The task was to find the biaxial strain in the (001) plane that brought the mean nearest-neighbour distance of Cs2SnCl6 (Fm-3m) to 2.7565 Å, within 0.0003 Å. Calculations were done with vdW-DF-cx in SIESTA 5.4.2. The available runs covered -1.2, 0, +1.2 and +2.4 % and no other settings.

A first run at 0 % gave 2.7555 Å. So far the value had been too low. As stretching a crystal usually moves its atoms apart, the search continued at +1.2 %, where the result was 2.7563 Å. That result lay close enough to the target of 2.7565 Å, so no further runs were made.